### Crystals that contain rhenium screened for a given density of states near the Fermi level

The task was to find which of 10 crystals that contain rhenium had a density of states near the Fermi level of 0.81 states/eV per atom, within 0.02 states/eV per atom. The density of states near the Fermi level was calculated with vdW-DF-C09 in SIESTA for one candidate at a time.

The known mean atomic mass of each candidate is given below.

```
candidate,mean atomic mass (u)
ReSnSe2S2 (P3m1),87.8
ReMoSe2S2 (P3m1),84.0
RhRe (P4/mmm),144.6
ReWSe2S2 (P3m1),98.7
ReSnS4 (P-6m2),72.2
V2RuRe (Heusler),97.3
BaReO3 (P6_3mc),74.3
Re2TeS3 (P3m1),99.4
Ta2RuRe (Heusler),162.3
SrReO3 (P6_3mc),64.4
```

For crystals that contain rhenium, earlier results had shown that the mean atomic mass and the density of states near the Fermi level mostly rose together, with a higher mean atomic mass giving a higher density of states near the Fermi level. We relied on this when choosing.

ReMoSe2S2 was taken first, and its density of states near the Fermi level came out at 0.49 states/eV per atom.

Because the last result was too low, RhRe, with a higher mean atomic mass of 144.6 u, was calculated next and gave 0.92 states/eV per atom.

With the result too high, we chose Re2TeS3, whose mean atomic mass of 99.4 u was lower. Its calculation gave 0.81 states/eV per atom.

This was the crystal we had been looking for, and the search ended there.